# Searching crystals that contain gallium for a target band gap

To find a crystal with a band gap of 1.9 eV within 0.1 eV among 9 crystals that contain gallium, candidates are calculated one after another with G0W0@PBE in VASP. Structural relaxation preceded these calculations and used PBE.

The mean atomic mass of each candidate is already known and listed below.

\begin{tabular}{lrr}
\hline
candidate & structure & mean atomic mass (u) \\
\hline
YGa2BiO6 & R3 & 53.33 \\
AlGa2SbAs2 & Cm & 73.01 \\
AlGa3O6 & R3 & 33.21 \\
ScGa3N4 & P-6m2 & 38.77 \\
AlGaInP3 & Imm2 & 50.74 \\
AlGa3As3P & Amm2 & 61.49 \\
ScGa2N3 & P6\_3mc & 37.74 \\
Al2GaAs3 & I-4m2 & 58.08 \\
AlGa2As2P & I-4m2 & 57.87 \\
\hline
\end{tabular}

Earlier results for crystals that contain gallium show that those with a higher mean atomic mass mostly have a smaller band gap, and this guides the choice of candidates.

1. The search opens with AlGa3O6, at 4.9 eV.
2. With the result above the target, the search moves to a higher mean atomic mass and takes AlGa3As3P (61.49 u), which gives 1.4 eV.
3. Joining the last two points by a straight line gives about 57.45 u as the mean atomic mass for the target. Among those left, AlGa2As2P at 57.87 u is nearest, with a result of 1.9 eV.

This crystal is the one sought, which ends the search after three runs.